Screening crystals of space group I4mm by bulk modulus

We search 10 crystals of space group I4mm for one with a bulk modulus of 171 GPa, within 9 GPa. Each candidate is calculated in turn with MACE-MPA-0 in MACE.

The table below lists the mean nearest-neighbour distance of each candidate, taken from earlier calculations.

| candidate | mean nearest-neighbour distance (Å) |
|---|---|
| InCu2Au2Bi | 2.74 |
| HfVCrN3 | 2.01 |
| SmYCuO4 | 2.14 |
| HfNb2CN2 | 2.19 |
| Ba2Ca2BiSbS | 3.04 |
| HfNbVN3 | 2.11 |
| VW4Si9Ge | 2.58 |
| Al2NiCuRu | 2.48 |
| CoNiMo | 2.54 |
| ZrHfTiN3 | 2.20 |

Earlier work on crystals of space group I4mm shows that their bulk moduli mostly fall as their mean nearest-neighbour distances grow, so the mean nearest-neighbour distance of a candidate is a fair guide to its bulk modulus.

The first candidate is HfNbVN3, and its bulk modulus comes out as 290 GPa. We need a lower value, so we choose VW4Si9Ge with its larger mean nearest-neighbour distance of 2.58 Å. It gives 264 GPa. This is too high, so we go to a crystal with a larger mean nearest-neighbour distance: Ba2Ca2BiSbS, whose mean nearest-neighbour distance is 3.04 Å. It gives 29 GPa. A straight line through the last two results puts the target at a mean nearest-neighbour distance of about 2.76 Å. Of the crystals left, InCu2Au2Bi comes nearest, at 2.74 Å, and gives 75 GPa. We did not find the crystal we were looking for. The results and the guiding rule narrow the mean nearest-neighbour distance down to the range from 2.58 Å to 2.74 Å, yet no untried candidate on our list sits inside it. Of everything computed, VW4Si9Ge's value of 264 GPa came closest.